The question for this entry: at which biaxial strain in the (001) plane does the in-plane stress of YSc4N5 (C2/m) reach 4.11 GPa, within 0.90 GPa? We answer it with PBEsol calculations in Quantum ESPRESSO. The setup allows runs at -2, -1, +1 and +2 % and at nothing in between.

We start at +2 % and get 8.12 GPa. The current result is too high. It helps to recall that more stretching needs more tensile stress. Following that, we moved to −1 %, with a result of −4.69 GPa. From the last two runs, a straight line predicts the target at roughly +1.1 %. The nearest setting on offer is +1 %. It yields 4.30 GPa. That is within the tolerance, so the search ends here.